# Search among crystals of space group R3m that contain sulfur for a given volume per atom

Sought: which of 11 crystals of space group R3m that contain sulfur has a volume per atom of 28.1 Å³, within 0.2 Å³. The volume per atom is calculated with LDA in SIESTA, one candidate at a time.

The mean atomic mass of each candidate is already known and is listed below.

| candidate | mean atomic mass (u) |
|---|---|
| BiSbS3 | 85.4 |
| Zn2SeS | 60.4 |
| MgSnCS | 46.8 |
| Na2Li2SeS | 28.5 |
| CdPbS2 | 95.9 |
| MgZn3HgS5 | 58.1 |
| Zn3HgPbS5 | 76.4 |
| MgSnSeS | 63.5 |
| MoS2 | 53.4 |
| MoTeS | 85.2 |
| Zn2SnPb2S5 | 82.4 |

Among crystals of space group R3m that contain sulfur, a higher mean atomic mass has mostly gone with a larger volume per atom in earlier results. The choice is guided by this.

Na2Li2SeS is calculated first. Its volume per atom comes out as 20.1 Å³.

The value lies below the target. A higher mean atomic mass is therefore sought, and MoTeS, at 85.2 u, gives 20.1 Å³.

Too low. Next comes CdPbS2, whose mean atomic mass is higher (95.9 u). Result: 28.2 Å³.

The crystal sought has been found.